### Density of MgZn2CdO4 (Amm2) as a function of biaxial strain in the (001) plane

The task is to locate the biaxial strain in the (001) plane for which the density of MgZn2CdO4 (Amm2) equals 4.99 g/cm³, with a tolerance of 0.01 g/cm³. All runs use PBE in Quantum ESPRESSO. Calculations are available only at -2.4, -1.2, 0, +1.2 and +2.4 %, so the question can be answered only for these settings.

For the first run, at 0 %, the value obtained is 4.93 g/cm³. Given that stretching a crystal usually lowers its density, and that the present value is too low, the setting −2.4 % follows. Its result is 5.06 g/cm³. The last two runs, joined by a straight line, point to roughly −1.1 %. Since −1.2 % is the nearest setting available, it is calculated next and gives 4.99 g/cm³. Since the target of 4.99 g/cm³ is met within the tolerance, the search stops here.